Finding the strain along [001] under uniaxial stress that gives Nb5Co4W (P4/mmm) its target density of states near the Fermi level

We want the strain along [001] under uniaxial stress at which the density of states near the Fermi level of Nb5Co4W (P4/mmm) comes to 1.09 states/eV per atom, give or take 0.01 states/eV per atom. Calculations with PBEsol in SIESTA should tell us. Structural relaxation was done separately and earlier, with r2SCAN. The choice is restricted to the settings we can actually run, which are -0.75, 0, +0.75 and +1.5 %.

Our first run is at 0 %. It comes out at 1.12 states/eV per atom. Too high so far. One run is not enough to know which way to go, so a second one at −0.75 % follows, giving 1.09 states/eV per atom. Close enough to the target of 1.09 states/eV per atom, so we are done after two runs.